Finding the share of Co replaced by Pt that gives Ti3Co3Si2Ge (P-62m) the desired shear modulus

Calculations with PET-OMat-S in UPET 0.3.1 were used to determine at which share of Co replaced by Pt the shear modulus of Ti3Co3Si2Ge (P-62m) comes to 81.8 GPa, within 1.0 GPa. Runs are available at 0, 33.3, 66.7 and 100 % and at no other settings, which means the setting in question can only be one of these.

Starting at 66.7 %, the calculation gives 78.5 GPa. Since the value is too low and one run cannot indicate the direction, a second calculation is carried out at 0 %, with a result of 86.7 GPa.

A straight line through the last two runs reaches the target at about 40 %, so the nearest available setting, 33.3 %, is taken next and gives 82.2 GPa. Since the value is within the tolerance, the search ends at this run, having used three runs in total.